Which of 14 crystals of three elements has a c-axis lattice thermal conductivity at 300 K of 29.9 W/(m K), within 2.0 W/(m K)? The c-axis lattice thermal conductivity at 300 K is calculated with PET-MAD-S 1.6 in UPET for one candidate at a time.

Debye temperature from earlier calculations, by candidate:

```
candidate  structure  elastic Debye temperature (K)
ScInN2         P-4m2                          417.6
KLaTe2          R-3m                          180.0
Al4GaSb5         I-4                          261.8
Al4GaN5         R-3m                         1005.2
Ga5Sb3P2         R3m                          294.4
LiGaSe2        I-42d                          244.1
Al2GaP3         P3m1                          488.4
InAlSb2          R3m                          222.2
Al4GaP5          I-4                          509.1
ScGaN2          P3m1                          520.1
Cd3SeS2        I-4m2                          192.6
ZnHgS2          P3m1                          216.0
AgBO2          I-42d                          564.4
ScAlN2         P-4m2                          650.9
```

Earlier results for crystals of three elements show that those with a higher Debye temperature mostly have a higher c-axis lattice thermal conductivity at 300 K. This guides the choice of candidates. First candidate: LiGaSe2. Its c-axis lattice thermal conductivity at 300 K is 11.7 W/(m K). That is too low. Next comes a crystal with a higher Debye temperature: Al2GaP3, at 488.4 K. It gives 35.0 W/(m K). From a straight line through the last two points, the target corresponds to a Debye temperature of about 434.9 K. ScInN2, at 417.6 K, comes nearest among those left and yields 45.5 W/(m K). ScInN2 moves the value away from the target. The rule of thumb fails here, and Debye temperature is not the only factor. The search continues. A candidate with a lower Debye temperature should bring the value down. The next one is Al4GaSb5, whose Debye temperature is 261.8 K, and it gives 31.2 W/(m K). This is the crystal that was sought. The search ends.